Matching a given maximum atomic spin moment among crystals of two elements

Calculations with PBEsol in Elk are used to identify, among 11 crystals of two elements, a crystal with a maximum atomic spin moment of 0.5 μB, within 0.1 μB. Candidates are taken one at a time. These calculations used structures relaxed in advance with PBE. The candidates and their densities of states near the Fermi level, taken from earlier calculations, are as follows.

```json
[
  {"candidate": "FePd", "structure": "CsCl type", "DOS within 0.2 eV of the Fermi level (states/eV per atom)": 2.544},
  {"candidate": "CrH2", "structure": "fluorite", "DOS within 0.2 eV of the Fermi level (states/eV per atom)": 0.630},
  {"candidate": "TiAl", "structure": "WC type", "DOS within 0.2 eV of the Fermi level (states/eV per atom)": 1.298},
  {"candidate": "MnNi3", "structure": "Cu3Au type", "DOS within 0.2 eV of the Fermi level (states/eV per atom)": 1.117},
  {"candidate": "CoGe", "structure": "CsCl type", "DOS within 0.2 eV of the Fermi level (states/eV per atom)": 0.677},
  {"candidate": "TiSi2", "structure": "fluorite", "DOS within 0.2 eV of the Fermi level (states/eV per atom)": 1.143},
  {"candidate": "ErH2", "structure": "fluorite", "DOS within 0.2 eV of the Fermi level (states/eV per atom)": 2.410},
  {"candidate": "MnNi", "structure": "CsCl type", "DOS within 0.2 eV of the Fermi level (states/eV per atom)": 0.766},
  {"candidate": "MnRh", "structure": "CsCl type", "DOS within 0.2 eV of the Fermi level (states/eV per atom)": 0.808},
  {"candidate": "FeCu2", "structure": "fluorite", "DOS within 0.2 eV of the Fermi level (states/eV per atom)": 0.894},
  {"candidate": "Co2Si", "structure": "antifluorite", "DOS within 0.2 eV of the Fermi level (states/eV per atom)": 1.423}
]
```

For crystals of two elements, a higher density of states near the Fermi level has in earlier results usually been accompanied by a smaller maximum atomic spin moment. The next candidate was selected accordingly. For the first candidate, MnRh, the maximum atomic spin moment comes out as 3.5 μB. This result is too high, so a crystal with a higher density of states near the Fermi level is taken next: ErH2, with 2.410 states/eV per atom. It gives 2.5 μB. Since the result is too high, FePd is chosen next for its higher density of states near the Fermi level of 2.544 states/eV per atom. Its calculated value is 0.0 μB. Within the set of candidates, the search produced no match. According to the results and the rule governing the search, a density of states near the Fermi level between 2.410 states/eV per atom and 2.544 states/eV per atom would be required. No untried candidate has a value in this interval. The result closest to it was 0.0 μB, for FePd.